Among 12 crystals of three elements, the aim is to find one with a formation energy of -1.58 eV/atom, within 0.10 eV/atom, by calculating the formation energy with PBE+U in VASP 6.6.1 for one candidate after another. The table below lists the mean atomic mass, already known, for each candidate.

| candidate | mean atomic mass (u) |
|---|---|
| BaMn4O9 (Pmmn) | 35.8 |
| SrCoF5 (C2/c) | 34.5 |
| BaV3O8 (P2_1/m) | 34.8 |
| Cr2Se3O9 (P6_3/m) | 34.6 |
| LaVO4 (I4_1/amd) | 42.3 |
| K2EuIn7 (Cmcm) | 103.4 |
| Gd5AlGa2 (I4/mcm) | 119.1 |
| Eu3FeC3 (P6_3/m) | 78.3 |
| Gd4Ga12Ir (Im-3m) | 97.5 |
| Li5V8O16 (P-1) | 24.1 |
| PrCo7O12 (Immm) | 37.3 |
| CsCrF5 (Pmc2_1) | 40.0 |

For crystals of three elements, earlier results indicate that the formation energy is mostly higher where the mean atomic mass is higher. The search uses this as a guide.

1. The first candidate is SrCoF5, and its formation energy comes out as -3.12 eV/atom.
2. Next, because the value is too low, comes Eu3FeC3, whose mean atomic mass of 78.3 u is higher. Its result is 0.19 eV/atom.
3. Next, because the value is too high, comes Cr2Se3O9, whose mean atomic mass of 34.6 u is lower. Its result is -1.64 eV/atom.

The crystal thus meets the target within the tolerance, and the search ended.